For TiSi2C3 (P3m1) I looked for the biaxial strain in the (0001) plane that gives a density of 3.56 g/cm³, accepting a deviation of up to 0.01 g/cm³. The calculations were done with PET-OMat-S in UPET. The settings open to me are -4.5, -3, -1.5 and 0 %. Nothing in between can be run.

A first calculation at −4.5 % yields 3.65 g/cm³. The value so far is too high. Since stretching a crystal usually lowers its density, I moved to −1.5 %, which gave 3.47 g/cm³.

From the last two runs, a linear estimate points to about −3.0 %, so I chose −3 % as the nearest available setting. It gives 3.56 g/cm³. That meets the target within tolerance. I ended the search after three runs.